## Screening chlorine-doped crystals for a chosen change in volume per atom

We search 11 chlorine-doped crystals for a change in volume per atom of -0.88 %, within 0.20 %, calculating one candidate after another with r2SCAN in VASP 6.6.1. For each candidate, the distance to the site's neighbours is already known from earlier calculations, as listed here.

| candidate | crystal structure | defect | mean distance to neighbours (Å) |
|---|---|---|---|
| MgSe | wurtzite | Cl-doped, cell of 36 atoms | 2.6459 |
| TaWO4 | Cmmm | Cl-doped, cell of 24 atoms | 2.3581 |
| Cu3AsS4 | P-43m | Cl-doped, cell of 32 atoms | 2.5404 |
| ZrHf2C3 | P-3m1 | Cl-doped, cell of 24 atoms | 2.5214 |
| HgS | zinc blende | Cl-doped, cell of 32 atoms | 2.9084 |
| Ti3CrN4 | P4/mmm | Cl-doped, cell of 32 atoms | 2.3902 |
| GeO2 | rutile | Cl-doped, cell of 24 atoms | 2.2752 |
| ZrSeS | Imma | Cl-doped, cell of 24 atoms | 2.7339 |
| ReO3 | ReO3 type | Cl-doped, cell of 32 atoms | 2.3220 |
| GaSb | zinc blende | Cl-doped, cell of 32 atoms | 2.7335 |
| Zr4CN3 | P2/m | Cl-doped, cell of 32 atoms | 2.5169 |

Earlier results for chlorine-doped crystals show that those with a larger distance to the site's neighbours mostly have a smaller change in volume per atom. We use this to choose the next candidate. For Cl-doped MgSe, the first candidate, the change in volume per atom is 0.82 %. Since that is too high, we choose Cl-doped ZrSeS, with a larger distance to the site's neighbours of 2.7339 Å, and obtain -0.82 %. The search stops with this crystal, since it is the one we were looking for.